# Screening crystals of three elements for a chosen density

The target is a density of 4.9 g/cm³, within 0.3 g/cm³. The candidates are 15 crystals of three elements. Each is calculated in turn with LAK in VASP.

Below, each candidate appears with its known mean atomic mass.

```
candidate         structure  mean atomic mass (u)
SiGe2Sn               I-42d                  73.0
Al2InF9               P-3m1                  28.3
LuRu2Si2             I4/mmm                  86.7
RbLaO2                 R-3m                  64.1
CsPbF3     cubic perovskite                  79.4
MgPbO2               P4/nmm                  65.9
Ca3AsBr3              Pm-3m                  62.1
Al3GaSb4              P-43m                  79.7
Ga4As3P                  Cm                  66.8
MgHf2O5                Cmcm                  57.7
Mg2ZnTe3              I-4m2                  82.8
TaNbAs2                Imm2                 105.9
Li4Br3Cl              Pm-3m                  37.9
Si3GeSn2                 Cm                  65.7
Ta2VC3                P-3m1                  74.8
```

The choice rests on earlier results for crystals of three elements. There, a higher mean atomic mass mostly comes with a higher density.

The first candidate is CsPbF3. Its density comes out as 5.9 g/cm³. This is too high. So a crystal with a lower mean atomic mass comes next. That is SiGe2Sn, with a mean atomic mass of 73.0 u. It gives 4.7 g/cm³. This crystal fits. The search is complete after two runs.